Using VASP 6.6.1 with PBE, we look for the biaxial strain in the (010) plane at which the volume per atom of VNiPt (Imm2) comes to 13.047 Å³, to within 0.020 Å³. Sampling is restricted to -3.6, -2.4, -1.2 and 0 %, with nothing in between.

First run: 0 %, giving 13.145 Å³. It is known that stretching a crystal usually gives it more volume. With the current value too high, that points to -1.2 %, and the run there gives 13.036 Å³. This falls within the tolerance, so the search for 13.047 Å³ ends with two runs. For exactly 13.047 Å³, interpolation gives about -1.08 %.